Which of 9 crystals of space group Pm-3m that contain nitrogen has an elastic constant C12 of 111.1 GPa, to within 4.0 GPa? To answer this, the elastic constant C12 is calculated for individual candidates in turn, using r2SCAN in the unnamed plane-wave code.

The following table summarises the volume per atom of the candidates, taken from earlier calculations.

| candidate | volume per atom (Å³) |
|---|---|
| Y3MgN | 23.237 |
| Y3CuN | 21.234 |
| La3ScN | 27.823 |
| Ti3InN4 | 10.355 |
| Ca3SiN | 21.898 |
| La3YN | 28.783 |
| ZrV3N4 | 9.647 |
| La3AlN | 26.510 |
| YAl3N4 | 10.353 |

Previous results for crystals of space group Pm-3m that contain nitrogen suggest that a larger volume per atom is mostly accompanied by a lower elastic constant C12. The next candidate is chosen on this basis. Starting with Y3MgN, the calculation yields an elastic constant C12 of 47.6 GPa. To raise the result, the next crystal has a smaller volume per atom: Ti3InN4, at 10.355 Å³. Its calculation gives 166.4 GPa. To lower the result, the next crystal has a larger volume per atom: Y3CuN, at 21.234 Å³. Its calculation gives 66.1 GPa. The results to date indicate that the sought crystal would have its volume per atom in the range 10.355 Å³ to 21.234 Å³. This follows from the rule that directed the search. Of the candidates still untried, none falls within this range. The best result obtained was 66.1 GPa, for Y3CuN.